Which of 13 crystals of four elements has a minimum direct gap of 3.86 eV, within 0.20 eV? We calculated the minimum direct gap with HSE06@PBE in GPAW 26.7.0, one candidate at a time. We took the structures from earlier relaxations with PBEsol.

Below, the candidates are listed with their known mean atomic mass.

| candidate | mean atomic mass (u) |
|---|---|
| Sr2HfPbO6 (P4/mmm) | 65.69 |
| Mg6SbPN2 (P4/mmm) | 32.66 |
| LiHC2O2 (P-1) | 10.66 |
| Al2BAs2P (P3m1) | 40.93 |
| Ge4Sn2Te3Se3 (Cm) | 95.64 |
| Sb2As2Te5Se (Cm) | 111.03 |
| SiGe3Sn2N8 (Cm) | 42.53 |
| Al2Ga5BiO12 (R3) | 40.18 |
| Zn2Al3GaO8 (Cm) | 29.24 |
| Ca3SbPO8 (R3m) | 30.84 |
| Al2Ga2Sb3As (Fmm2) | 79.20 |
| BaAl2Si2O8 (P-3) | 28.88 |
| Zn2CdSeS2 (Imm2) | 64.38 |

For crystals of four elements, earlier results show that the minimum direct gap is mostly smaller where the mean atomic mass is higher. The search made use of this.

Al2Ga2Sb3As was calculated first. It gives 1.15 eV.

The result falls short of the target. Al2Ga5BiO12, with its lower mean atomic mass of 40.18 u, gives 3.88 eV.

This crystal meets the target of 3.86 eV, and the search ends.